Solution sheet: pressure and the electronic permittivity of GaP (wurtzite)

Goal: the pressure where GaP (wurtzite)'s electronic permittivity comes to 10.277, within 0.004. Calculations are done with PBEsol in VASP 6.6.1. The available settings are 0.5, 1, 1.5 and 2 GPa, and no others.

The calculation at 0.5 GPa comes first. It gives 10.335. Run one used an end setting and came out too high. That leaves settings on one side only. Next is 1.5 GPa, which gives 10.275.

This meets the target 10.277. No further runs are needed. To hit 10.277 exactly, interpolation suggests a setting of about 1.467 GPa.